The task is to find, among 10 crystals that contain silicon, a crystal whose density is 5.243 g/cm³, allowing a deviation of 0.300 g/cm³. We calculate the candidates one after another with PBEsol in VASP 6.6.1. The table below gives the mean atomic mass of each candidate, which is known in advance.

```json
[
  {"candidate": "SiGe3Sn2N8", "structure": "Cm", "mean atomic mass (u)": 42.53},
  {"candidate": "Ca5Si3", "structure": "I4/mcm", "mean atomic mass (u)": 35.58},
  {"candidate": "Ti2NiMoSi4", "structure": "Pm", "mean atomic mass (u)": 45.34},
  {"candidate": "Hf2TaNbSi4", "structure": "Pmmm", "mean atomic mass (u)": 92.90},
  {"candidate": "Zr3SiO4", "structure": "Imm2", "mean atomic mass (u)": 45.72},
  {"candidate": "Si3Ge5Pb2", "structure": "Imm2", "mean atomic mass (u)": 86.18},
  {"candidate": "Zr3Si3N8", "structure": "R-3m", "mean atomic mass (u)": 33.57},
  {"candidate": "HfTa2SiC4", "structure": "P3m1", "mean atomic mass (u)": 77.06},
  {"candidate": "ZrSiO4", "structure": "C2/m", "mean atomic mass (u)": 30.55},
  {"candidate": "TiSi2GeO8", "structure": "P3m1", "mean atomic mass (u)": 25.39}
]
```

For crystals that contain silicon, earlier results suggest a simple rule: where the mean atomic mass is higher, the density is mostly higher as well. We let this rule guide the search.

For the first run we choose TiSi2GeO8, and obtain 2.147 g/cm³. The result falls short of the target. Following the rule of thumb, we move to a higher mean atomic mass and calculate Ti2NiMoSi4, whose mean atomic mass is 45.34 u. The result is 5.417 g/cm³. This crystal therefore meets the target of 5.243 g/cm³, and the search is complete. It took two runs.